## Selecting from films that contain sodium by band gap

The aim is to find, among 14 films that contain sodium, one with a band gap of 2.378 eV (tolerance 0.200 eV). Candidates are calculated one by one using r2SCAN in VASP. Previous calculations supply the mean nearest-neighbour distance of each candidate, shown in the table that follows.

| candidate | crystal structure | film | mean nearest-neighbour distance (Å) |
|---|---|---|---|
| NaInSe2(11-20) | R-3m | 9.9 Å | 2.71 |
| NaLaO2(11-20) | R-3m | 7.2 Å | 2.27 |
| NaSbO2(001) | C2/c | 4.4 Å | 2.02 |
| Na2SeO4(010) | Fddd | 7.8 Å | 1.83 |
| NaLaTe2(10-10) | R-3m | 5.3 Å | 3.05 |
| NaLi(110) | – | 10 Å, Na at the surface | 2.97 |
| Na3SbS4(001) | I-43m | 17.8 Å | 2.56 |
| Na2PdC2(11-20) | P-3m1 | 8.9 Å | 1.89 |
| KNaTe(001) | Pnma | 4.6 Å | 3.13 |
| NaBiF4(11-20) | R-3m | 8.0 Å | 2.24 |
| NaF(110) | rock salt | 11.3 Å | 2.25 |
| Th3Na(111) | Cu3Au type | 5.7 Å | 3.37 |
| NaAlGe(100) | P4/nmm | 10.4 Å | 2.74 |
| NaYS2(11-20) | R-3m | 5.9 Å | 2.68 |

Among films that contain sodium, a larger mean nearest-neighbour distance has mostly gone with a smaller band gap in earlier results. The search used this as a guide. The search begins with NaAlGe(100), whose band gap comes out at 0.000 eV. The value is below the target, so NaSbO2(001) is chosen for its smaller mean nearest-neighbour distance of 2.02 Å. Its result is 2.980 eV. On a linear estimate the target corresponds to a mean nearest-neighbour distance of about 2.17 Å. Among those left, NaBiF4(11-20) lies closest with 2.24 Å. Its result is 4.834 eV. The rule of thumb fails for NaBiF4(11-20): its result is further from the target than before. Mean nearest-neighbour distance therefore cannot be the only factor, and the search continues. To bring the value down, a candidate with a larger mean nearest-neighbour distance is needed. NaInSe2(11-20), whose mean nearest-neighbour distance is 2.71 Å, gives 1.452 eV. Draw a straight line through the last two results. It reaches the target near a mean nearest-neighbour distance of 2.58 Å. The closest remaining candidate is Na3SbS4(001) (2.56 Å), and it gives 2.502 eV. This crystal meets the target within the tolerance, and the search finished after five runs.